We want the share of S replaced by Se at which CdZnS2 (P-4m2) has a density of 4.52 g/cm³, to within 0.05 g/cm³. The runs use PET-OMat-S+D3(BJ) in UPET 0.3.1. The available settings are 0, 25, 50, 75 and 100 %. There are no runs at any other setting.

The first run is at 75 % and gives 5.26 g/cm³. That is too high, and one run does not tell us which way to go. So a second run at 25 %: it gives 4.80 g/cm³. Closer, but not there yet. Further in the same direction, at 0 %, we get 4.53 g/cm³. That meets the target of 4.52 g/cm³ within the tolerance, which ends the search.